The aim is to find the biaxial strain in the (100) plane that brings the mean nearest-neighbour distance of AlGa3In2P6 (Cm) to 2.398 Å within 0.001 Å, using PET-MAD-S 1.6 calculations performed in UPET 0.3.1. The available runs are restricted to the settings -0.8, 0, +0.8 and +1.6 %.

The search starts at 0 %, where the result is 2.390 Å. As the current value is too low and stretching a crystal usually moves its atoms apart, the search moves to +1.6 %. The result there is 2.404 Å.

A straight line through the last two runs reaches the target at about +0.91 %. The nearest available setting is +0.8 %, which gives 2.398 Å. The value is within the tolerance of the target, so the search stops here, after three runs in total.